Suppose we need a maximum zone-centre phonon frequency without LO shift of 141 cm⁻¹, within 10 cm⁻¹, and have 10 crystals that contain indium to choose from. Using MACE-MPA-0 in MACE 0.3.16, we calculate the maximum zone-centre phonon frequency without LO shift of one candidate after another. Earlier calculations give the mean nearest-neighbour distance of each candidate:

| candidate | mean nearest-neighbour distance (Å) |
|---|---|
| Sc3AlIn3N7 (Cm) | 2.205 |
| LiInTe2 (P3m1) | 2.753 |
| InNi2Ag (F-43m) | 2.694 |
| InAu2Sn2Sb (P-4m2) | 2.934 |
| In2Au4Pd3Sb3 (P3m1) | 2.746 |
| InCu3Au3Sn5 (P3m1) | 2.703 |
| Cr3InN (Pm-3m) | 2.128 |
| KInS2 (I4/mcm) | 2.741 |
| In6AsP5 (Cm) | 2.435 |
| InSbTe4 (Cmmm) | 2.963 |

Among crystals that contain indium, a larger mean nearest-neighbour distance mostly goes with a lower maximum zone-centre phonon frequency without LO shift, according to earlier results. This helps us choose.

1. The calculation for In6AsP5, the first candidate, gives 406 cm⁻¹.
2. The result is above the target, so we move to a larger mean nearest-neighbour distance. The crystal InSbTe4, at 2.963 Å, gives 136 cm⁻¹.

That is close enough to the target of 141 cm⁻¹, so this crystal is the answer.